### Identifying a crystal with a specified bulk modulus among crystals that contain thallium

This section searches 12 crystals that contain thallium for a bulk modulus of 120.6 GPa, with a tolerance of 2.0 GPa. The bulk modulus of each candidate is computed in turn with UPET 0.3.1 at the PET-OMat-S+D3(BJ) level. The table below lists the mean nearest-neighbour distance of each candidate, taken from earlier calculations.

| candidate | structure | mean nearest-neighbour distance (Å) |
|---|---|---|
| LiTlC | half-Heusler | 2.39 |
| Al3Tl3Sb2AsP3 | P31m | 2.48 |
| GaTlSeS | P-6m2 | 2.55 |
| LuTlPI | R3m | 2.86 |
| TlHO2 | Pa-3 | 1.49 |
| GaTlTeSe | P-6m2 | 2.70 |
| Ga2Tl2Se3S | P3m1 | 2.57 |
| Al3Tl3SbAs2P3 | P31m | 2.46 |
| TlAgHg2Te4 | I-42m | 2.80 |
| CsTlICl | P4mm | 3.24 |
| Ga3TlGe4Te4 | Cm | 2.55 |
| GaTlS2 | P-6m2 | 2.49 |

The choice was guided by earlier results for crystals that contain thallium, in which a larger mean nearest-neighbour distance mostly comes with a lower bulk modulus. The first candidate is CsTlICl, with a bulk modulus of 11.7 GPa. Since the value is too low, the next candidate should have a smaller mean nearest-neighbour distance. TlHO2 (1.49 Å) is chosen and gives 121.1 GPa. This is the crystal being searched for, and the search ends after two runs.